## How the share of Cd replaced by Hg sets the lattice parameter b of Cd3TeSeS (Imm2)

This section asks which share of Cd replaced by Hg gives Cd3TeSeS (Imm2) a lattice parameter b of 4.4275 Å, within 0.0020 Å. Each run is a PET-OMat-S calculation in UPET 0.3.1. Runs can be carried out at 0, 33.3, 66.7, 83.3 and 100 % but not in between or beyond these settings.

The search begins at 33.3 %, with a result of 4.4406 Å.

This is too high, and a single run does not show which way to go, so a second run follows at 66.7 %. It gives 4.4558 Å.

From a linear estimate based on the last two runs, the target lies at about 5 %. Running at 0 %, the nearest available setting, yields 4.4274 Å.

This is close enough to the target of 4.4275 Å, within the tolerance, and the search ends after three runs.